Task: find the pressure at which the band gap of AlGa5As4P2 (R3) reaches 1.448 eV, within 0.010 eV. We answer this with r2SCAN calculations in GPAW. Before these calculations, the structures were relaxed with a different method, PBEsol. Pick the setting from this list: 0, 2, 4 and 6 GPa. Other values cannot be run.

Run 1 is at 0 GPa. We get 1.341 eV. The first run used the setting at one end of the range, and its value is too low. Only settings on one side are left. The next run uses 2 GPa. It gives 1.449 eV. This is within the tolerance, so the search ends. An interpolation between the runs puts exactly 1.448 eV at about 1.98 GPa.